The density of crystals that contain sodium and the choice of a candidate

Among 8 crystals that contain sodium, a crystal is sought whose density is 5.443 g/cm³, within 0.090 g/cm³. Each candidate is calculated in turn with PET-MAD-S 1.6, using UPET 0.3.1.

The following table lists the mean atomic mass of each candidate, which is already known.

```
candidate,mean atomic mass (u)
Na4MgTe2BrCl (I4mm),54.1
NaS (CsCl type),27.5
Na2AgSb (Cmcm),68.9
K2NaAu3Sb2 (R-3m),117.0
Na2Au (I4/mcm),81.0
NaAgSe (P4/nmm),69.9
CsRbNaScF6 (P4/nmm),40.0
KNaAlIn (F-43m),51.0
```

Within crystals that contain sodium, earlier data show that crystals with a higher mean atomic mass mostly also have a higher density. This is used to direct the search. First, NaAgSe is calculated, giving 5.296 g/cm³. The value lies below the target. The next candidate has a higher mean atomic mass: Na2Au, at 81.0 u, which gives 5.426 g/cm³. With the target at 5.443 g/cm³, this result is close enough, and the search concludes with this crystal.